The question is which of 10 crystals that contain barium reaches a formation energy of -3.52 eV/atom, within 0.05 eV/atom. Candidates are calculated one after another using PBEsol in Quantum ESPRESSO. The table gives the mean atomic mass of each candidate, known in advance.

\begin{tabular}{lrr}
\hline
candidate & structure & mean atomic mass (u) \\
\hline
BaNb2PbO6 & P4/mmm & 62.63 \\
BaW2PbO8 & I-4 & 70.02 \\
Ba2CaPbO & P4/mmm & 107.59 \\
Ba3Zr2TiO9 & P4/mmm & 52.42 \\
Ba3Sc2O5F2 & I4/mmm & 51.66 \\
BaCaZr2O6 & Pmm2 & 45.59 \\
Ba2MgO3 & P-3m1 & 57.83 \\
Ba2ZrTaO6 & Fm-3m & 64.28 \\
BaMgF4 & R-3m & 39.60 \\
BaNiF4 & Cmc2\_1 & 45.34 \\
\hline
\end{tabular}

For crystals that contain barium, earlier calculations found a higher formation energy mostly where the mean atomic mass is higher. The next candidate is picked on that basis.

Starting with BaNb2PbO6: -2.50 eV/atom.

The value lies above the target. A lower mean atomic mass is called for, and BaMgF4, at 39.60 u, gives -3.50 eV/atom.

Close enough to -3.52 eV/atom, so this crystal is the one looked for.